At what biaxial strain in the (0001) plane does the mean nearest-neighbour distance of C (P6_3/mmc) come to 1.561 Å, within 0.002 Å? This is answered by calculations with RPBE, carried out in GPAW. The settings covered by the runs are -0.8, 0, +0.8 and +1.6 %. No other settings can be checked with this data.

The first run, at -0.8 %, gives 1.539 Å.

At this point the value is too low. The search continues on the side given by the fact that stretching a crystal usually moves its atoms apart, which leads to 0 % and a result of 1.550 Å.

The last two runs define a straight line that meets the target at about +0.80 %. The nearest setting available is +0.8 %, where the calculation gives 1.560 Å.

That lies close enough to the target of 1.561 Å, so no further runs are needed.